Target: a minimum direct gap of 5.38 eV for CsLiH4SO5 (Cm), within 0.02 eV, to be reached by adjusting the biaxial strain in the (001) plane. Runs use r2SCAN+rVV10 in VASP 6.6.1. Before these runs, all structures were relaxed using PBE. Calculations are available at -3, -1.5, 0, +1.5 and +3 % and at no other settings.

Starting at 0 %: 5.31 eV. Too low. With one point the direction is unknown, so the next run is at -3 %, giving 5.43 eV. A straight line through the last two runs reaches the target at about -1.8 %. The nearest available setting is -1.5 %, which gives 5.39 eV. This is within the tolerance, so the search ends.